Which biaxial strain in the (0001) plane brings the volume per atom of SiO2 (P3_121) to 13.05 Å³, within 0.06 Å³? PBEsol calculations in VASP give the answer. Settings are limited to -2.4, -1.2, 0, +1.2 and +2.4 %.

Starting at +2.4 % gives 13.48 Å³. Stretching a crystal usually gives it more volume. With the current value too high, the next setting is 0 %, which yields 12.90 Å³. The target lies between the results at 0 % and +2.4 %, so the next run is at +1.2 %, between them: 13.19 Å³. The target of 13.05 Å³ falls between the results for 0 % and +1.2 %, and neither is close enough. The best available is +1.2 %, with 13.19 Å³. Interpolating linearly between the two gives about +0.6 %.